Pressure required for a target volume per atom in SrBi2O6 (P-31m)

The question was at which pressure the volume per atom of SrBi2O6 (P-31m) reached 15.685 Å³, within 0.070 Å³. It was answered with PBEsol calculations in SIESTA. Runs were available for 0, 2.5, 5 and 7.5 GPa, and only for these.

The first run, at 0 GPa, gave 16.239 Å³. The value so far was too high. Because pressure lowers the volume per atom, the next run used 2.5 GPa, which gave 15.730 Å³. The search ended here, since the result was within the tolerance.